Adjustment of pressure to reach a chosen lattice parameter c for Mg3H4Se5 (P-3m1)

The question addressed here is at which pressure the lattice parameter c of Mg3H4Se5 (P-3m1) equals 14.2273 Å to within 0.0400 Å. Calculations with LDA in CP2K are used to answer it. The available runs are restricted to the settings 0, 2, 4 and 6 GPa.

A first calculation at 0 GPa gives 14.9121 Å.

It is known that pressure usually shortens the lattice parameters. With the present value too high, the appropriate next setting is 4 GPa, and it gives 14.2215 Å.

The value is within the tolerance of the target, so the search stops here, after two runs in total.

An interpolation between the runs gives about 3.97 GPa for exactly 14.2273 Å.